We look for a formation energy of 0.875 eV/atom, to within 0.100 eV/atom, among 13 crystals of space group I-4m2, calculating the candidates one by one with PBE in VASP 6.6.1.

The mean atomic mass needs no new calculation. The values for all candidates are these:

```
candidate,mean atomic mass (u)
NaLiPtH4,32.72
Cr4Tl13Sb4,159.62
CdNi4HgO8,48.27
ScTaSi2O8,34.17
AlGa2SbAs2,73.01
Mg2CdO3,34.84
GaIn2As2N,77.20
TaSi2SbO8,40.57
Be2HgTe2Se,92.13
In2CdSe4,93.99
Li2InFeS4,39.10
La3Si2N3O4,48.24
W4BSe,137.52
```

To choose the next candidate, we rely on a trend seen in earlier results for crystals of space group I-4m2: a higher mean atomic mass mostly comes with a higher formation energy.

Our first choice is Li2InFeS4. Its formation energy is -0.699 eV/atom. To bring the result up, we choose In2CdSe4, whose mean atomic mass is higher at 93.99 u. The calculation gives -0.374 eV/atom. The value is too low. W4BSe has a higher mean atomic mass, namely 137.52 u, so it comes next, giving 0.813 eV/atom. This is the crystal we were looking for, and the search ends here.